## Minimum direct gap screening of crystals of space group Amm2

Among 13 crystals of space group Amm2, we look for one whose minimum direct gap equals 0.65 eV within 0.10 eV. VASP 6.6.1 calculates the minimum direct gap at the PBEsol level for one candidate at a time.

We already know the volume per atom of each candidate from earlier calculations, listed here.

```
candidate   volume per atom (Å³)
TiSnPb2O6                   13.1
Ga3InN4                     12.4
Zn3HgSe2S2                  22.3
ZrHf2TiO8                   10.6
Al4AsP3                     21.1
CaZr3Pb2O9                  14.3
Mg3CdSe4                    27.9
NbPb2BiO6                   16.8
HfTiGe2O6                   12.9
Al8Sb6AsP                   27.2
CaZr2PbO6                   13.8
ZnCdHg2S4                   23.6
Zr3HfSe8                    23.2
```

Among crystals of space group Amm2, those with a larger volume per atom mostly have a smaller minimum direct gap, according to earlier results. We use this to choose the next candidate.

1. The search begins with Al4AsP3. Its minimum direct gap comes out at 1.31 eV.
2. To bring the value down, we pick a crystal with a larger volume per atom, ZnCdHg2S4 at 23.6 Å³. It gives 0.28 eV.
3. The straight line through the two latest results hits the target near a volume per atom of 22.7 Å³. Zn3HgSe2S2, at 22.3 Å³, is the nearest remaining choice and returns 0.71 eV.

That result matches the target within the tolerance, and this crystal is the one the search looks for.